At which strain along [100] under uniaxial stress does Al2SbAs (P-4m2) have a minimum direct gap of 0.50 eV, within 0.01 eV? Calculations with PBEsol in VASP provide the answer. The calculations can only be run at the following settings: -3, -2, -1 and 0 %.

A first calculation at 0 % yields 0.62 eV. Since the first run, made at the end of the range, gave a value that was too high, every setting that could lower it lies on the same side. We take -2 % next and find 0.50 eV. This is within the tolerance of the target, so the search ends here.